Which of 11 crystals of space group Imm2 has an estimated Vickers hardness of 7.0 GPa, within 0.3 GPa? I calculated the estimated Vickers hardness with PET-MAD-S 1.6 in UPET, one candidate at a time.

I started from earlier calculations, which provide the mean nearest-neighbour distance of every candidate, as listed below.

```
candidate      mean nearest-neighbour distance (Å)
GaB2P3                                      2.0349
Si4SnC                                      2.2046
In5SbAs2P2                                  2.6256
Ga3As2P                                     2.3954
AlGa6InSb6As2                               2.5941
GaIn2N3                                     2.0214
Si4GeC                                      2.1680
GaIn2P3                                     2.4281
GaIn2As3                                    2.5204
Ga3AsP2                                     2.3739
GaIn2Sb3                                    2.7161
```

Among crystals of space group Imm2, earlier results suggest that a larger mean nearest-neighbour distance mostly goes with a lower estimated Vickers hardness. That gave me a way to choose.

First up is Si4SnC, with an estimated Vickers hardness of 8.8 GPa.

Since the value is too high, I chose Ga3AsP2, with a mean nearest-neighbour distance of 2.3739 Å, which is larger. The result is 6.9 GPa.

This crystal fits the target of 7.0 GPa, and I stopped there after two runs.